For Si3Ge2C (P3m1), the biaxial strain in the (0001) plane yielding a mean nearest-neighbour distance of 2.1658 Å to within 0.0010 Å is sought. PBEsol calculations with VASP are used for this purpose. No settings other than 0, +0.75, +1.5 and +2.25 % were available for the calculations.

A value of 2.1522 Å results from the initial calculation at +0.75 %.

Because stretching a crystal usually moves its atoms apart and the current value was too low, +1.5 % was chosen for the next run, giving 2.1588 Å.

The target is estimated at roughly +2.30 % by a straight line through the last two points. The calculation is performed at the nearest available setting, +2.25 %, giving 2.1654 Å.

The target of 2.1658 Å is thus met within the tolerance, and no further runs were required.